The question considered here is at which biaxial strain in the (111) plane the density of TiC (rock salt) reaches 4.806 g/cm³, to within 0.010 g/cm³. It is answered by calculations with PBE in CP2K. Only the settings 0, +1, +2 and +3 % are accessible to calculation.

Starting at +3 %, one obtains 4.681 g/cm³. The next run uses +2 % and gives 4.745 g/cm³. This setting was chosen because the value so far was too low, and stretching a crystal usually lowers its density. On a linear estimate from the preceding two runs, the target should be met near +1.0 %. The next run is at +1 %, the nearest setting available, and gives 4.811 g/cm³. This value lies within the tolerance, so no further runs are needed.

The runs described above are listed below in the order in which they were carried out.

```
strain (%)  density (g/cm³)
3                     4.681
2                     4.745
1                     4.811
```